# Worked example: a target ionisation energy among films with (110) faces

Which of these 10 films with (110) faces reaches an ionisation energy of 6.589 eV, within 0.100 eV? Candidates are calculated singly with PBEsol in GPAW. A separate method, r2SCAN, was used to relax the structures first. Start from band gap, known for each candidate from earlier calculations.

<table>
<tr><th>candidate</th><th>crystal structure</th><th>film</th><th>band gap (eV)</th></tr>
<tr><td>MgTe(110)</td><td>rock salt</td><td>4.2 Å</td><td>1.50</td></tr>
<tr><td>Ba2YNbO6(110)</td><td>Fm-3m</td><td>12.0 Å</td><td>2.55</td></tr>
<tr><td>Li3ICl2(110)</td><td>I4/mmm</td><td>5.5 Å</td><td>5.42</td></tr>
<tr><td>LiSi2N3(110)</td><td>Cmc2_1</td><td>4.6 Å</td><td>3.32</td></tr>
<tr><td>Rb2SiF6(110)</td><td>Fm-3m</td><td>12.2 Å</td><td>6.66</td></tr>
<tr><td>BiAsSe(110)</td><td>Pnma</td><td>3.5 Å</td><td>0.41</td></tr>
<tr><td>SrMgSe2(110)</td><td>P4/mmm</td><td>11.8 Å</td><td>1.07</td></tr>
<tr><td>NaI(110)</td><td>rock salt</td><td>11.3 Å</td><td>3.09</td></tr>
<tr><td>HfSnO4(110)</td><td>I4_1md</td><td>7.2 Å</td><td>2.24</td></tr>
<tr><td>ZnTe(110)</td><td>zinc blende</td><td>13.1 Å</td><td>1.65</td></tr>
</table>

Use the trend found earlier for films with (110) faces: a larger band gap mostly means a higher ionisation energy.

We start with Rb2SiF6(110): 8.003 eV. Too high, so the next pick has a smaller band gap: Li3ICl2(110), 5.42 eV, giving 6.609 eV. Its value matches 6.589 eV within the tolerance, so this is the crystal looked for.